# Finding a wanted substitution energy among sulfur-doped crystals that contain phosphorus

Here we go through 13 sulfur-doped crystals that contain phosphorus, calculating the substitution energy of one at a time with PBE in VASP 6.6.1, until one reaches -0.971 eV within 0.070 eV. Earlier calculations give the distance to the site's neighbours for every candidate, as listed here.

| candidate | crystal structure | defect | mean distance to neighbours (Å) |
|---|---|---|---|
| AlP | Imm2 | S-doped, +0.8% biaxial strain in the (110) plane, cell of 32 atoms | 2.4705 |
| AlInSbP | R3m | S-doped, cell of 28 atoms | 2.5875 |
| Al2Ga3P5 | R3m | S-doped, cell of 30 atoms | 2.4582 |
| Al4AsP3 | R3m | S-doped, cell of 32 atoms | 2.4616 |
| AlGa2SbP2 | P3m1 | S-doped, cell of 24 atoms | 2.5486 |
| Ga3InP4 | R3m | S-doped, cell of 32 atoms | 2.5015 |
| Al4GaAsP4 | Cm | S-doped, cell of 30 atoms | 2.4486 |
| MoP | WC type | S-doped, −0.8% biaxial strain in the (0001) plane, cell of 36 atoms | 2.4515 |
| Ga3AsPN | P3m1 | S-doped, cell of 24 atoms | 2.4412 |
| Al3InSb2AsP | Pmm2 | S-doped, cell of 32 atoms | 2.5475 |
| Ga2PN | P-4m2 | S-doped, cell of 32 atoms | 2.4751 |
| In3AsPN | P3m1 | S-doped, cell of 24 atoms | 2.7384 |
| Ga2InAsP2 | I-4m2 | S-doped, cell of 30 atoms | 2.5063 |

For sulfur-doped crystals that contain phosphorus, earlier results suggest that as the distance to the site's neighbours rises, the substitution energy tends to fall. That helps in choosing which candidate to try. Our first choice is S-doped Al4AsP3, with a result of 0.355 eV. Too high, so we pick a larger distance to the site's neighbours. For S-doped AlInSbP, with 2.5875 Å, we get -1.013 eV. This crystal is the one we were looking for.